Using GPAW 26.7.0 with PBE, I searched for the strain along [001] under uniaxial stress at which the transverse strain of Cu2O (Pn-3m) comes to -0.723 %, within 0.070 %. The runs are limited to the following settings: -1.5, -0.75, +0.75 and +1.5 %.

At +0.75 % the result is -0.347 %.

The value so far is too high. Since a crystal that is stretched in one direction usually shrinks across it, the next run goes to +1.5 %, which gives -0.694 %.

This one is inside the tolerance, and the search ends with two runs.